The task is to find, among 8 crystals that contain sulfur, a crystal whose cohesive energy is 4.533 eV/atom to within 0.020 eV/atom. I run PBEsol calculations in VASP 6.6.1 for one candidate after another. The geometries were fixed in advance by a relaxation with r2SCAN+D3(BJ), and these calculations used them as they were. As a guide, here is the known mean atomic mass of each candidate.

```
candidate,structure,mean atomic mass (u)
SiS2,Ibam,30.74
SiS2,CdI2 type,30.74
SiTeS,Ima2,62.58
SnSeS,P2/m,76.58
SiS2,P4_2/nmc,30.74
CSO,R3m,20.02
CS2,rutile,25.38
Si2TeS3,Cm,46.66
```

Within crystals that contain sulfur, the earlier data show that a higher mean atomic mass usually means a lower cohesive energy. This guides which crystal I look at next.

For CS2, the first crystal I calculate, the result is 4.613 eV/atom.

Since the value is too high, I choose a crystal with a higher mean atomic mass, namely SiS2 (CdI2 type) at 30.74 u. Its result is 4.538 eV/atom.

This candidate is the one I wanted, found after two runs.